## Reaching a target mean nearest-neighbour distance in NaTaO3 (cubic perovskite) through the shear strain between [110] and [001]

Runs with PET-OMAD-S in UPET were used to locate the shear strain between [110] and [001] at which the mean nearest-neighbour distance of NaTaO3 (cubic perovskite) equals 2.1282 Å to within 0.0004 Å. Calculations can only be done at 0, +1.5, +3 and +4.5 %.

At 0 %, the first calculation gives 2.1368 Å. The first result, taken at the outermost setting, exceeded the target. The search can only move one way from there, so +3 % followed, giving 2.1310 Å.

Drawing a straight line through the last two results gives roughly +4.4 %. The next run is at +4.5 %, the nearest available setting, and gives 2.1282 Å. With this result inside the tolerance, the search is complete after three runs.